Sought: a crystal among 12 films that contain iron whose maximum atomic spin moment is 3.36 μB, within 0.07 μB. The maximum atomic spin moment is obtained with r2SCAN+rVV10 in VASP 6.6.1, for one candidate at a time. Prior to these calculations, all structures were relaxed with PBEsol.

The following table lists the candidates together with their density of states near the Fermi level, taken from earlier calculations.

```
candidate       crystal structure                     film  DOS within 0.2 eV of the Fermi level (states/eV per atom)
FePdSi4(11-20)               R-3m                    3.8 Å                                                        0.4
Fe3NiPt(001)                    –  13 Å, Pt at the surface                                                        0.6
Fe3Ge(111)             Cu3Au type                    8.3 Å                                                        0.7
Fe3RuSi4(001)                   –   9 Å, Ru at the surface                                                        0.6
Fe3Pd(111)             Cu3Au type                    4.2 Å                                                        1.1
FeB4(010)                    Pnnm                   13.2 Å                                                        0.2
Fe4Co(001)                 I4/mmm                   14.1 Å                                                        0.7
MnFeCoNi(110)                Pmm2                    4.0 Å                                                        0.7
MnFe2Co2(001)                Immm                   18.4 Å                                                        0.7
Fe2PdPt(100)               I4/mmm                    5.7 Å                                                        0.8
AlFe3(111)             Cu3Au type                   10.4 Å                                                        0.6
FeNi(11-20)               WC type                    8.6 Å                                                        0.6
```

The choice was guided by earlier results for films that contain iron, in which the maximum atomic spin moment is mostly larger where the density of states near the Fermi level is higher. For the first candidate, MnFe2Co2(001), a value of 3.18 μB is found. A crystal with a higher density of states near the Fermi level is required, as the last value is too low. Fe2PdPt(100), whose density of states near the Fermi level is 0.8 states/eV per atom, yields 3.34 μB. The target 3.36 μB is thereby met, so this crystal was taken as the one looked for.